The aim here is a density of 6.63 g/cm³ for Al2Ru (I4/mmm), accurate to 0.03 g/cm³, and the setting to vary is the pressure. All runs use PBE in CP2K. It is worth stating the constraint explicitly: the only settings available for runs are 0, 5, 10, 15 and 20 GPa.

We begin at 20 GPa and obtain 6.76 g/cm³.

The value so far is too high. Since pressure raises the density, the next setting should lie on the side this indicates, and so we take 15 GPa, which gives 6.62 g/cm³.

The result is close enough to the target of 6.63 g/cm³, and no further runs are needed.

Interpolated between the runs, the exact value of 6.63 g/cm³ would lie near 15.36 GPa.